Task: among 14 crystals of three elements, find one whose maximum zone-centre phonon frequency without LO shift is 666 cm⁻¹, within 30 cm⁻¹. Candidates are computed one after another. We use LDA in Quantum ESPRESSO 7.5.

The bulk moduli below are taken from earlier calculations, one per candidate.

| candidate | bulk modulus (GPa) |
|---|---|
| Al5GaN6 (P31m) | 210.2 |
| BaTiS3 (R3m) | 79.8 |
| Al3AsP2 (P3m1) | 84.9 |
| ScInN2 (C2/m) | 203.6 |
| ZrGeO4 (I-4m2) | 191.9 |
| ZnHg2Te3 (I-4m2) | 50.3 |
| TiSiO4 (Cmmm) | 275.3 |
| ZrCdO3 (R-3) | 163.6 |
| Co2IrSi3 (P4/mmm) | 262.7 |
| CaTiO3 (cubic perovskite) | 207.0 |
| Hf2TaC3 (P-3m1) | 297.1 |
| ZrPtGe (half-Heusler) | 168.5 |
| YScN2 (P4/mmm) | 197.1 |
| B2PN (P-4m2) | 241.8 |

Among crystals of three elements, a higher bulk modulus mostly goes with a higher maximum zone-centre phonon frequency without LO shift. Earlier results show this. We use it to pick the next candidate. Co2IrSi3 is calculated first. Its maximum zone-centre phonon frequency without LO shift is 437 cm⁻¹. Too low. The next candidate needs a higher bulk modulus. We take Hf2TaC3, at 297.1 GPa. The result is 674 cm⁻¹. This matches the target of 666 cm⁻¹. The crystal sought is found after two runs.